Which of 12 crystals of three elements has a Debye temperature of 192.0 K, within 10.0 K? We calculate the Debye temperature for one candidate at a time, using PBE+D4 in CP2K 2026.2. Before we begin, it helps to see what is known. Earlier calculations give the following mean nearest-neighbour distances for the candidates.

```
candidate,structure,mean nearest-neighbour distance (Å)
Al3SbAs2,I-4m2,2.50
In3AsP2,I-4m2,2.58
Cd4Se3S,P-43m,2.60
In3SbP2,P3m1,2.60
Al3AsP2,I-4m2,2.38
Zn2SeS,P-4m2,2.37
CsRb3H4,Pm-3m,3.04
GaInN2,P3m1,2.01
Cs3RbH4,Pm-3m,3.12
In3AsP2,Imm2,2.57
BaLiH3,cubic perovskite,2.14
Li4SeS,R-3m,2.49
```

Earlier results for crystals of three elements show that those with a larger mean nearest-neighbour distance mostly have a lower Debye temperature. We use this to guide the choice. Our first calculation is for Al3AsP2. The Debye temperature is 481.5 K. We are above the target, so the next crystal should have a larger mean nearest-neighbour distance. Cs3RbH4 fits, with 3.12 Å, and gives 165.6 K. Following the straight line through the last two results leads to a mean nearest-neighbour distance near 3.06 Å. The best match left is CsRb3H4, at 3.04 Å. Its value is 190.2 K. This crystal meets the target of 192.0 K. The search took three runs.